## Finding the biaxial strain in the (0001) plane that gives CaLiAlF6 (P-31c) the wanted density

This search looks for the biaxial strain in the (0001) plane at which the density of CaLiAlF6 (P-31c) equals 2.997 g/cm³, with a tolerance of 0.006 g/cm³. The calculations are done with PET-OMAD-S in UPET. Results can be obtained at -1, 0, +1 and +2 %, but not at intermediate settings.

The first run, at +2 %, gives 2.926 g/cm³. The current result is too low, and stretching a crystal usually lowers its density. This points to +1 % as the next setting. The run there gives 2.956 g/cm³. A linear estimate from the last two results puts the target near -0.4 %. The closest setting available, 0 %, gives 2.985 g/cm³. The value moved toward the target without reaching it, so the search continues to -1 %. There the result is 3.016 g/cm³. No setting meets the tolerance. The target of 2.997 g/cm³ lies between the results for -1 % and 0 %, which are neighbouring settings, but neither result is close enough. The closer is 0 %, with 2.985 g/cm³. A straight line between the two results reaches the target at about -0.4 %.